The question here is at which pressure the lattice parameter a of Re (hcp) reaches 2.773 Å, within 0.001 Å. We answer it with LAK calculations in VASP 6.6.1. The available settings are limited to 0, 2, 4, 6 and 8 GPa.

The first run, at 8 GPa, gives 2.754 Å. Our current value is too low, and pressure usually shortens the lattice parameters. The search therefore moves to 4 GPa, which gives 2.764 Å. The last two runs, joined by a straight line, put the target at roughly 0.4 GPa. At 0 GPa, the closest setting to that, the result is 2.773 Å. The result is close enough to the target, so we are done after three runs.